At which share of Zn replaced by Hg does the Debye temperature of ZnSe (zinc blende) reach 223 K, to within 6 K? Calculations with PBEsol in VASP answer this. No setting other than 0, 25, 50, 75 and 100 % can be run.

The first run, at 75 %, gives 166 K. This falls short, but a single run gives no direction. A second run, at 50 %, gives 192 K.

On a linear estimate the target lies at about 20 %. The nearest setting that can be used is 25 %. It gives 226 K. The result is within the tolerance. The search is complete after three runs.